Finding the biaxial strain in the (001) plane that gives Si5GeN8 (Pm) its wanted in-plane stress

This search asks at which biaxial strain in the (001) plane Si5GeN8 (Pm) reaches an in-plane stress of -9.0 GPa, within 0.9 GPa. MACE 0.3.16 with MACE-MPA-0+D3(BJ) supplies the values. The available runs use -2, -1, +1 and +2 %, and nothing lies in between.

Starting at -1 %, we find -4.6 GPa. The current result is too high. Since more stretching needs more tensile stress, the next run moves to -2 %, which gives -9.5 GPa. That is close enough to the target of -9.0 GPa, and the search ends here.